Which of 12 crystals of space group P-6m2 that contain bismuth has a transverse speed of sound of 2.112 km/s, to within 0.050 km/s? To answer this, the transverse speed of sound is calculated with MACE-MPA-0 in MACE 0.3.16 for one candidate at a time.

Earlier calculations provide the mean nearest-neighbour distance for every candidate, as given in the following table.

| candidate | mean nearest-neighbour distance (Å) |
|---|---|
| AlNi3Bi | 2.4299 |
| InAgBi2 | 3.0017 |
| Au2SnBi | 2.8785 |
| Zn4Bi3Sb | 2.7885 |
| Rb3K3Bi2 | 3.7190 |
| GaInBi2O6 | 2.1146 |
| Mg3BiAs2P | 2.6116 |
| GaNi3Bi | 2.4364 |
| Mn4Bi3As | 2.7378 |
| Ni2SnBi | 2.5986 |
| ScAlBi2O6 | 2.0608 |
| InNi3Bi | 2.5416 |

For crystals of space group P-6m2 that contain bismuth, earlier results suggest that a larger mean nearest-neighbour distance usually accompanies a lower transverse speed of sound, and the candidates are chosen with this in mind.

ScAlBi2O6 is calculated first and gives 2.507 km/s.

Being too high, this value points to a crystal with a larger mean nearest-neighbour distance. GaNi3Bi, with 2.4364 Å, is calculated next and gives 1.800 km/s.

On a linear estimate, the target should be met at a mean nearest-neighbour distance near 2.2706 Å. GaInBi2O6, with a mean nearest-neighbour distance of 2.1146 Å, is the nearest of the remaining crystals and gives 2.384 km/s.

Drawing a straight line through the two most recent results, the target corresponds to a mean nearest-neighbour distance of approximately 2.2645 Å. The closest remaining candidate is AlNi3Bi, at 2.4299 Å, which gives 2.093 km/s.

Accordingly, this is the crystal that was looked for, and no further candidates need be examined.